### Screening crystals of space group P4/nmm that contain oxygen for a given volume per atom

Among 9 crystals of space group P4/nmm that contain oxygen, which reaches a volume per atom of 13.33 Å³ to within 0.20 Å³? Calculations with UPET at the PET-MAD-S 1.6 level, one crystal at a time, decide it. Each candidate with its known mean atomic mass:

<table>
<tr><th>candidate</th><th>mean atomic mass (u)</th></tr>
<tr><td>CuBiSeO</td><td>91.87</td></tr>
<tr><td>WO3</td><td>57.96</td></tr>
<tr><td>ZrSiO</td><td>45.10</td></tr>
<tr><td>MoO3</td><td>35.99</td></tr>
<tr><td>LaFeAsO</td><td>71.42</td></tr>
<tr><td>CuBiSO</td><td>80.15</td></tr>
<tr><td>TaVO5</td><td>44.56</td></tr>
<tr><td>LaCuSeO</td><td>74.36</td></tr>
<tr><td>CuBiTeO</td><td>104.03</td></tr>
</table>

For crystals of space group P4/nmm that contain oxygen, earlier results mostly pair a higher mean atomic mass with a larger volume per atom, and this guides the search. First up is CuBiTeO: 19.65 Å³. Too high. Next is TaVO5, with the lower mean atomic mass of 44.56 u, giving 13.16 Å³. That matches 13.33 Å³ within tolerance, and this crystal is the one looked for, found after two runs.